We want the thickness of a film with (11-20) faces at which InCuO2 (R-3m) has a band gap of 0.398 eV, to within 0.006 eV. The runs use PBEsol in GPAW. The available settings are 5, 6.6, 8.3 and 9.9 Å. There are no runs at any other setting.

The first calculation, at 6.6 Å, yields 0.367 eV. That is too low, and one run does not tell us which way to go. So a second run at 8.3 Å: it gives 0.288 eV. The step went the wrong way, so we switch sides to 5 Å. It gives 0.399 eV. Inside the tolerance. The search finishes after three runs.